Finding the strain along [010] under uniaxial stress that gives Hf4Ti3N7 (C2/m) a set uniaxial stress

At which strain along [010] under uniaxial stress does the uniaxial stress of Hf4Ti3N7 (C2/m) come to -8.891 GPa, within 0.900 GPa? We find out with r2SCAN in VASP. The runs exist for -2, -1, +1 and +2 %, and for no other settings.

The search starts at +1 %, with a result of 4.200 GPa. Physics points the way here: more stretching needs more tensile stress. With the value too high, we pick -1 %. The result is -4.506 GPa.

Fit a straight line to the last two points. It predicts the target at about -2.0 %. At -2 %, the nearest setting, we obtain -9.157 GPa. This is close enough. We end the search here.

Here are all the runs in order.

```
strain (%),uniaxial stress (GPa)
1,4.200
-1,-4.506
-2,-9.157
```